The goal is a lattice parameter b of 4.4274 Å for ZnAlSbTe (R3m), within 0.0040 Å, by adjusting the share of Zn replaced by Mg. The runs below were done with r2SCAN in GPAW. The set of settings is fixed at 0, 33.3, 66.7 and 100 %, and runs outside that set are not possible.

The first run, at 0 %, gives 4.3398 Å.

At an end of the range, the first value was too low. There is nothing further out to try, so the search steps inward to 33.3 %, where the value is 4.3772 Å.

Drawing a straight line through the last two points puts the target near 78 %. I used 66.7 %, the closest available setting, and got 4.4073 Å.

A straight line through the last two runs reaches the target at about 89 %. The nearest available setting is 100 %, which gives 4.4288 Å.

This result is close enough to 4.4274 Å, and the search ends after four runs.